### Solution sheet: volume per atom of crystals that contain selenium

We look for a crystal with a volume per atom of 28.2 Å³, allowing 0.3 Å³. There are 9 candidates, all crystals that contain selenium. The calculations use r2SCAN+SOC in the unnamed plane-wave code, one candidate at a time.

Each candidate's mean atomic mass is known in advance. It is given below.

```
candidate	structure	mean atomic mass (u)
Zn6Te3Se2S	P31m	80
In2AgBiSe2	I-4m2	117
InAgSe2	I-42d	95
MgPb5Te3Se3	P3m1	140
CdPb2Te2Se	P-3m1	143
SnSe	rock salt	99
Cu2ZnSnSe4	I-42m	78
MgCdHgSe3	P3m1	96
Zn6Te3SeS2	P31m	77
```

The rule for crystals that contain selenium is simple. A higher mean atomic mass mostly comes with a larger volume per atom. So mean atomic mass guides the search. CdPb2Te2Se is calculated first. Its volume per atom is 30.6 Å³. Above the target. The next candidate, MgPb5Te3Se3, has a lower mean atomic mass of 140 u. It gives 39.7 Å³. MgPb5Te3Se3 went the wrong way, against the rule of thumb. The mean atomic mass alone does not decide the result. We continue. Being too high, the result pointed to a lower mean atomic mass. Zn6Te3Se2S (80 u) was calculated next and gave 25.1 Å³. A linear estimate from the last two results gives a mean atomic mass of about 93 u. The closest remaining candidate is InAgSe2 (95 u). Its result is 28.1 Å³. This is the crystal we were looking for.